The task is to find, among 13 crystals of three elements, one with a minimum direct gap of 1.62 eV ± 0.20 eV. Candidates are calculated one after another with PBE0@PBE in GPAW 26.7.0. All calculations start from structures that were relaxed earlier with PBEsol. Known values of the mean atomic mass for the candidates are as follows.

```
candidate	mean atomic mass (u)
ZnHg2Te3 (C2)	141.56
MgCdTe2 (I-42d)	97.98
GaBO3 (R-3c)	25.71
Al2InSb3 (I-4m2)	89.01
GaAlN2 (R3m)	31.18
LuNbO4 (P-4m2)	55.31
Al2B3N5 (C2)	15.64
LaN3O9 (C222_1)	24.99
LiBiO3 (R3c)	52.78
MgZn3O4 (Pm)	35.56
SrAs2O6 (P-31m)	37.05
TlAsI4 (Cmmm)	131.15
NaHO (Pbcm)	13.33
```

Among crystals of three elements, a higher mean atomic mass has mostly gone together with a smaller minimum direct gap in earlier results. The search uses this as a guide.

Starting with GaAlN2, the calculated minimum direct gap is 4.67 eV. The value is too high. We move to a higher mean atomic mass and take MgCdTe2 (97.98 u), which gives 3.01 eV. The result lies above the target, which points to a higher mean atomic mass. The next candidate is TlAsI4, with 131.15 u, and it gives 1.59 eV. This value satisfies the tolerance, and the search among the crystals stops with this one.